Dependence of the lattice parameter b of Sn3PbO8 (Cmmm) on share of Sn replaced by Zr

The question is at which share of Sn replaced by Zr the lattice parameter b of Sn3PbO8 (Cmmm) comes to 6.920 Å to within 0.004 Å. It is answered by calculations with SevenNet-0+D3(BJ) in SevenNet. Calculations can be carried out at the following settings only: 0, 33.3, 66.7 and 100 %.

The first run is made at 0 % and gives 6.847 Å. Since the result at the extreme setting was already too low, the search continues on the one remaining side with 33.3 %, which gives 6.859 Å. The change was in the right sense but too small. A run further along, at 100 %, yields 6.918 Å. With this result inside the tolerance, the search is concluded.